To find the strain along [010] under uniaxial stress at which FeCoB (Cm) attains a density of 7.81 g/cm³, within 0.01 g/cm³, we performed a series of PET-OMat-S calculations with UPET. Since runs are possible only at -1.6, -0.8, 0, +0.8 and +1.6 %, the answer is restricted to these values.

We began at −1.6 %, where the calculation yields 7.91 g/cm³. It is known that stretching a crystal usually lowers its density. As the current result was too high, this pointed to 0 % as the next setting, and the run there gave 7.86 g/cm³. From a linear estimate through the previous two runs, the target should lie at about +1.60 %. The closest setting that can be used is +1.6 %, and it gives 7.81 g/cm³. The result is thus within the tolerance, and the search concluded after three runs in total.